Search among 10 crystals of space group R-3m for a bulk modulus of 71.95 GPa, within 6.00 GPa. Method: SevenNet-l3i5 in SevenNet 0.13.0, one candidate per run.

The mean nearest-neighbour distance of each candidate is known from earlier calculations:

```
candidate,mean nearest-neighbour distance (Å)
AgBiO2,2.17
GaInSb2,2.94
Cs4NbGaBr12,2.82
Y4AlN5,2.37
Pd3Bi2Te2,2.79
CoCu,2.50
Mn3Ni3Ge2,2.42
CaPbF4,2.42
Mg2ScGa3O8,2.01
Zr2HfTi2N5,2.21
```

For crystals of space group R-3m, earlier results indicate that bulk moduli mostly fall as mean nearest-neighbour distances rise. Candidates are chosen accordingly.

The search begins with GaInSb2, which gives 48.51 GPa. Below target. Cs4NbGaBr12, whose mean nearest-neighbour distance is smaller at 2.82 Å, gives 6.91 GPa. Against the rule of thumb, Cs4NbGaBr12 lies further from the target. So mean nearest-neighbour distance does not decide alone. The search goes on. Since the value fell short of the target, Mn3Ni3Ge2 was chosen for its smaller mean nearest-neighbour distance of 2.42 Å. Its result was 155.81 GPa. Too high. Next is Pd3Bi2Te2, with the larger mean nearest-neighbour distance of 2.79 Å, giving 74.46 GPa. This crystal satisfies the search for 71.95 GPa. Total: four runs.